Selecting among crystals of two elements by effective electron mass

The aim is a crystal among 14 crystals of two elements whose effective electron mass is 0.34 mₑ, within 0.04 mₑ. The effective electron mass is obtained with r2SCAN in GPAW for one candidate after another. For each candidate, the band gap is known from earlier calculations:

\begin{tabular}{lrr}
\hline
candidate & structure & band gap (eV) \\
\hline
Li2Te & antifluorite & 2.94 \\
In2O3 & P3\_121 & 0.83 \\
LiI & rock salt & 5.01 \\
Cs2Te3 & Cmc2\_1 & 0.77 \\
NaN3 & R-3m & 4.50 \\
AlF3 & ReO3 type & 8.54 \\
CuBr & zinc blende & 0.87 \\
MgSe & wurtzite & 3.36 \\
Si5Ge7 & C2 & 1.03 \\
Na2Se & Pn-3m & 1.85 \\
BiBr3 & P6\_3/m & 3.02 \\
GaSb & wurtzite & 0.46 \\
TiO2 & P3\_221 & 3.92 \\
SiO2 & I4/mmm & 6.11 \\
\hline
\end{tabular}

The choice among crystals of two elements is guided by earlier results. Within crystals of two elements, a larger band gap mostly comes with a larger effective electron mass.

A first calculation for NaN3 yields 1.47 mₑ.

Too high, so the search moves to a smaller band gap. GaSb, with 0.46 eV, gives 0.05 mₑ.

Linear estimation places the target at a band gap near 1.29 eV. Among the candidates left, Si5Ge7 lies nearest, at 1.03 eV, and its result is 0.18 mₑ.

By a straight line through the two latest results, the target lies near a band gap of 1.73 eV. The nearest remaining candidate is Na2Se, with 1.85 eV, which gives 0.33 mₑ.

This is the crystal sought. The search took four runs.